Find the pressure for which the minimum direct gap of Sr2CaF6 (Immm) is 7.3 eV, to within 0.1 eV. The minimum direct gap comes from PBEsol calculations in FLEUR. The available settings are 0, 5, 10 and 15 GPa. There are no runs at any other setting.

At 10 GPa, the result is 7.6 eV. 0 GPa next, since the result is too high and a single run shows no direction. It gives 7.0 eV.

Draw a straight line through the last two points: it hits the target near 5.0 GPa. We take 5 GPa, the closest setting, and get 7.3 eV. That is within the tolerance, so the search stops here.